Setting the minimum direct gap of CdZnS2 (P3m1) by adjustment of biaxial strain in the (0001) plane

This memo describes a search for the biaxial strain in the (0001) plane at which CdZnS2 (P3m1) has a minimum direct gap of 1.454 eV, with a tolerance of 0.005 eV. The calculations use PBEsol in SIESTA 5.4.2. Only the following settings can be evaluated: -2.4, -1.2, 0, +1.2 and +2.4 %.

The first run, at 0 %, gives 1.483 eV. The value is too high, and one run alone does not indicate the direction of change. A second run at -1.2 % gives 1.457 eV. This satisfies the tolerance, and the search is concluded.